Goal: the biaxial strain in the (0001) plane at which the volume per atom of Si7GeSn2 (R3m) reaches 25.04 Å³, within 0.09 Å³. Calculations use GFN1-xTB in tblite. The choice is limited to -3, -1.5, 0, +1.5 and +3 %. Runs at other settings are not possible.

The first run is at -1.5 %. It gives 23.62 Å³. The value so far is too low. It is known that stretching a crystal usually gives it more volume. So the next setting is +1.5 %. It gives 24.53 Å³. The last two points on a straight line give about +3.2 % for the target. The run goes to +3 %, the nearest option, and gives 25.07 Å³. The target was 25.04 Å³. This result is within the tolerance. No further runs are needed.